Which of these 10 tantalum vacancies in crystals that contain nitrogen has a defect formation energy of 2.477 eV, give or take 0.100 eV? We work through them one by one with PET-OMat-S runs in UPET.

For a start, here is the outward shift of the neighbours of each candidate from earlier calculations.

| candidate | crystal structure | defect | mean outward shift of neighbours (Å) |
|---|---|---|---|
| TiTaCN | P4/mmm | Ta vacancy, cell of 31 atoms | -0.002 |
| TaMoN | P4/nmm | Ta vacancy, cell of 23 atoms | 0.066 |
| TaMoN2 | P6_3/mmc | Ta vacancy, cell of 31 atoms | 0.068 |
| TaNbN2 | P-3m1 | Ta vacancy, cell of 31 atoms | 0.045 |
| Ta2Nb2CN3 | P3m1 | Ta vacancy (next to 6 N), cell of 31 atoms | 0.103 |
| TaRuN | P4/nmm | Ta vacancy, cell of 23 atoms | 0.082 |
| TaCrMo2N4 | P-6m2 | Ta vacancy, cell of 31 atoms | 0.067 |
| Ta2CN | Cmc2_1 | Ta vacancy, cell of 31 atoms | 0.148 |
| TaMo3N4 | P-3m1 | Ta vacancy, cell of 31 atoms | 0.021 |
| Ta2NbN3 | P-6 | Ta vacancy (6-fold site), cell of 35 atoms | 0.076 |

The choice is guided by earlier results for tantalum vacancies in crystals that contain nitrogen, where a larger outward shift of the neighbours mostly came with a higher defect formation energy.

1. The Ta vacancy in Ta2CN goes first and gives 4.771 eV.
2. Too high, so we chose the Ta vacancy in TaMoN2, with a smaller outward shift of the neighbours of 0.068 Å. It gives 2.918 eV.
3. Linear estimate: an outward shift of the neighbours of about 0.049 Å. The nearest remaining candidate is the Ta vacancy in TaNbN2 at 0.045 Å, which gives 0.988 eV.
4. The linear estimate points to an outward shift of the neighbours of about 0.063 Å. Closest among the rest is the Ta vacancy in TaMoN, with 0.066 Å. Result: 2.514 eV.

This one fits 2.477 eV within the tolerance, so the search ends here after four runs.